**Locating the pressure that gives TlBiS2 (R-3m) a chosen volume per atom**

Calculations with PBEsol, run in the unnamed code, are used to find the pressure at which TlBiS2 (R-3m) has a volume per atom of 25.80 Å³ to within 0.20 Å³. The choice of setting is confined to -2, -1, 0, 0.9, 2.1, 4.5, 9, 22.5 and 30 GPa.

First run: 26.13 Å³ at 0 GPa. 0.9 GPa is chosen next because the value is too high and pressure lowers the volume per atom. It gives 25.66 Å³. That meets the target of 25.80 Å³ within the tolerance, and the search stops after two runs.